# Finding a target formation energy among crystals that contain tin

Which of 10 crystals that contain tin has a formation energy of -0.567 eV/atom, within 0.050 eV/atom? The formation energy was calculated with r2SCAN+D3(BJ) in the unnamed plane-wave code, one candidate at a time. Previous calculations already provide the volume per atom for all candidates. They are collected in the table.

| candidate | structure | volume per atom (Å³) |
|---|---|---|
| NbSnS4 | P-6m2 | 20.997 |
| PtSn3S8 | P-3m1 | 21.850 |
| ReSnS4 | P-6m2 | 20.184 |
| LiInAuSn | F-43m | 19.969 |
| HfSn3Se2S6 | C2/m | 23.814 |
| Sr2SnO4 | Cmce | 14.715 |
| Cd3Sn5O8 | P4mm | 17.358 |
| Sn2SeS3 | P-3m1 | 23.873 |
| KSn2BiO6 | C2/m | 17.829 |
| Ge3SnSe2S6 | P1 | 25.375 |

The choice is guided by earlier results for crystals that contain tin. In these, crystals with a larger volume per atom mostly also have a higher formation energy.

1. The search begins with HfSn3Se2S6, which gives -0.817 eV/atom.
2. Too low, so we looked for a larger volume per atom. The choice is Ge3SnSe2S6, whose volume per atom is 25.375 Å³, and the result is -0.440 eV/atom.
3. A straight-line estimate through the last two results lands at a volume per atom of about 24.849 Å³. Since Sn2SeS3, at 23.873 Å³, is closest among the rest, it was run next and gave -0.556 eV/atom.

That settles it. This crystal is the one looked for, after three runs in total.